## Setting the mean nearest-neighbour distance of LiCl (rock salt) by strain along [111] under uniaxial stress

The task is to determine the strain along [111] under uniaxial stress that brings the mean nearest-neighbour distance of LiCl (rock salt) to 2.557 Å within 0.001 Å. All runs use PET-MAD-S 1.6 in UPET 0.3.1. The set of permitted settings is -2, -1, 0, +1 and +2 %. Runs outside this set are not possible.

A first calculation at +2 % returns 2.571 Å.

Status: too high. Because stretching a crystal usually moves its atoms apart, the search moves to 0 %, which yields 2.560 Å.

A straight line through the last two runs reaches the target at about -0.5 %. The nearest available setting is -1 %, which gives 2.555 Å.

The results for the adjacent settings -1 % and 0 % enclose 2.557 Å, yet each lies outside the tolerance. The closest result belongs to -1 % and amounts to 2.555 Å. Joining the two results by a straight line gives an estimate of about -0.6 % for the target.

For reference, the runs described above are tabulated here in chronological order.

| strain (%) | mean nearest-neighbour distance (Å) |
|---|---|
| 2 | 2.571 |
| 0 | 2.560 |
| -1 | 2.555 |